This search goes through 11 crystals that contain fluorine to find a volume per atom of 17.200 Å³ within 0.300 Å³. The calculations use PET-OMat-S in UPET 0.3.1, one candidate at a time. The mean atomic mass is available for all candidates and appears in the following table.

```
candidate,structure,mean atomic mass (u)
K2MnF4,I4/mmm,29.9
K2MgMnF6,C2/m,27.1
RbKCd2F6,Fm-3m,46.3
V3C2F,P-4m2,32.6
RbKMn2F6,Fm-3m,34.8
HfCoF6,Fm-3m,43.9
SbF3,Fm-3m,44.7
CsLiCdF4,P4/mmm,46.9
ZrCoF6,Fm-3m,33.0
Na2VF6,C2/m,23.4
In2NiF4,I4/mmm,52.0
```

For crystals that contain fluorine, earlier results link the mean atomic mass to the volume per atom. Those with a higher mean atomic mass mostly have a larger volume per atom. The search makes use of this trend.

Candidate 1 is Na2VF6. Its volume per atom is 14.889 Å³.

This result is too low, so the next candidate should have a higher mean atomic mass. It is K2MnF4, with a mean atomic mass of 29.9 u, and gives 17.297 Å³.

The result agrees with the target of 17.200 Å³ within the tolerance. This crystal is the one looked for.